**Hunting through crystals that contain nitrogen for a target mean nearest-neighbour distance**

Using PBE in VASP, I searched 15 crystals that contain nitrogen for a mean nearest-neighbour distance of 2.1185 Å, within 0.0100 Å, one calculation at a time.

Each candidate's mean atomic mass was available before the search:

```json
[
  {"candidate": "La3Si2N3O4", "structure": "I-4m2", "mean atomic mass (u)": 48.2},
  {"candidate": "Sc3InN4", "structure": "I4/mmm", "mean atomic mass (u)": 38.2},
  {"candidate": "AlGa2N3", "structure": "Cm", "mean atomic mass (u)": 34.7},
  {"candidate": "AlGa4Sb4N", "structure": "Cm", "mean atomic mass (u)": 80.7},
  {"candidate": "TiMo3CN3", "structure": "P3m1", "mean atomic mass (u)": 48.7},
  {"candidate": "ZrMo5N6", "structure": "C2/m", "mean atomic mass (u)": 54.6},
  {"candidate": "HfNF", "structure": "P-1", "mean atomic mass (u)": 70.5},
  {"candidate": "TaWN2", "structure": "Pmm2", "mean atomic mass (u)": 98.2},
  {"candidate": "Ti5C2N3", "structure": "I4/mmm", "mean atomic mass (u)": 30.5},
  {"candidate": "Lu2ScInN4", "structure": "R3m", "mean atomic mass (u)": 70.7},
  {"candidate": "AlIn5Sb3N3", "structure": "Pm", "mean atomic mass (u)": 84.0},
  {"candidate": "Al2In4As3N3", "structure": "Cm", "mean atomic mass (u)": 65.0},
  {"candidate": "LaSc4Al2N7", "structure": "I4mm", "mean atomic mass (u)": 33.6},
  {"candidate": "Al3Ga3SbN5", "structure": "P3m1", "mean atomic mass (u)": 40.2},
  {"candidate": "Ga6Sb2P3N", "structure": "P3m1", "mean atomic mass (u)": 64.1}
]
```

Earlier results offer a useful hint for crystals that contain nitrogen. Those with a higher mean atomic mass mostly also have a larger mean nearest-neighbour distance, so I chose with that in mind.

1. The first candidate is TiMo3CN3, and its mean nearest-neighbour distance comes out as 2.1542 Å.
2. The result is above the target, so I picked Al3Ga3SbN5, whose mean atomic mass is lower at 40.2 u. It gives 1.9931 Å.
3. A linear estimate points to a mean atomic mass of roughly 46.8 u. Among the remaining crystals, La3Si2N3O4 is closest at 48.2 u, and its result is 2.1049 Å.

The window I ended up with runs from 48.2 u to 48.7 u. That is where the mean atomic mass of the crystal I wanted ought to fall, given the rule I followed and the numbers from three runs. But none of the candidates I had yet to try has a mean atomic mass inside it. The closest was La3Si2N3O4, at 2.1049 Å.